### Screening crystals of space group Pm-3n by elastic constant C12

The goal is a crystal with an elastic constant C12 of 114 GPa, within 1 GPa. The candidates are 11 crystals of space group Pm-3n. We compute them one after another with PET-OMAD-S in UPET. Previous calculations provide the mean nearest-neighbour distance for all candidates. The table below collects them.

| candidate | mean nearest-neighbour distance (Å) |
|---|---|
| Cr3Sn | 2.43 |
| V3Au | 2.47 |
| V3Sb | 2.51 |
| Ta3Sb | 2.70 |
| Ta3Au | 2.66 |
| Nb3Sb | 2.70 |
| Cr3Si | 2.30 |
| Mo3Ge | 2.53 |
| Ta3Al | 2.65 |
| Ta3Sn | 2.70 |
| Ta3Pb | 2.73 |

In earlier results for crystals of space group Pm-3n, a larger mean nearest-neighbour distance usually accompanies a lower elastic constant C12. Candidates are chosen with this in mind.

The first candidate is Cr3Si. Its elastic constant C12 comes out as 126 GPa. Since the value is above the target, we try Cr3Sn, with a larger mean nearest-neighbour distance of 2.43 Å. This gives 134 GPa. The result for Cr3Sn moved away from the target, against the rule of thumb. The mean nearest-neighbour distance is therefore not the only factor. The search continues. Since the value is above the target, we try Ta3Au, with a larger mean nearest-neighbour distance of 2.66 Å. This gives 114 GPa. This crystal is therefore the one sought, and the search ends.